Finding the pressure that gives MgZn2O3 (P6_3mc) a set band gap

The pressure is sought at which the band gap of MgZn2O3 (P6_3mc) comes to 1.521 eV (tolerance 0.008 eV). Method: PBE+D3 in Quantum ESPRESSO. All structures had been relaxed with r2SCAN first. Only the settings 0, 3, 6 and 12 GPa are available for runs.

The run at 3 GPa comes out at 1.478 eV. Too low, and one run shows no direction, so a second run follows at 0 GPa: 1.434 eV. Drawing a straight line through the last two results gives roughly 5.9 GPa. The closest setting, 6 GPa, yields 1.517 eV. This lies within the tolerance. Done after three runs.